Which of 12 crystals that contain strontium has a maximum atomic spin moment of 4.036 μB, within 0.100 μB? To answer this, the maximum atomic spin moment was calculated one candidate at a time using r2SCAN in GPAW 26.7.0.

For each of the candidates, the mean nearest-neighbour distance had already been calculated previously, and the values are listed below.

```
candidate  structure  mean nearest-neighbour distance (Å)
Sr2HfRuO6       I4/m                                 2.12
SrCo2As2      I4/mmm                                 2.51
SrMnAuAs2      I-4m2                                 2.77
SrCaRu2O6       Imm2                                 2.06
Sr2RuSnO6       I4/m                                 2.11
Sr2CuWO6       Fm-3m                                 2.10
Sr2RuPbO6       I4/m                                 2.12
SrCaRu2O6      I-42m                                 2.08
Sr2ZrRuO6     P4/mmm                                 2.16
Sr2MnWO6       Fm-3m                                 2.12
Sr2HfRuO6       C2/m                                 2.11
SrMnSn        P4/nmm                                 3.04
```

Since earlier results for crystals that contain strontium show that a larger mean nearest-neighbour distance generally comes with a larger maximum atomic spin moment, this was used as a guide in the search.

The first candidate is Sr2HfRuO6 (C2/m), whose maximum atomic spin moment comes out as 1.475 μB.

Because the last result is too low, SrCo2As2 was taken next, as its mean nearest-neighbour distance of 2.51 Å is larger, and the calculation gives 0.743 μB.

This does not fit the rule of thumb, since the result for SrCo2As2 is further from the target, which means that more than the mean nearest-neighbour distance is involved, and the search continues. Because the last result is too low, SrMnSn was taken next, as its mean nearest-neighbour distance of 3.04 Å is larger, and the calculation gives 4.041 μB.

This meets the target of 4.036 μB within the tolerance, so the search ends with this crystal after three runs.